The question here is which strain along [0001] under uniaxial stress sets the density of Mg2ZnO3 (P-3m1) to 4.823 g/cm³, within 0.004 g/cm³, and we answer it with rigid-ion Morse calculations in LAMMPS. The available settings are -1.6, -0.8, 0, +0.8 and +1.6 %, and no others.

The first run, at -0.8 %, gives 4.806 g/cm³. The current result is too low. It is known that stretching a crystal usually lowers its density. The search accordingly steps to -1.6 %, where the value becomes 4.826 g/cm³. The result meets the target within the tolerance, and the search stops after two runs.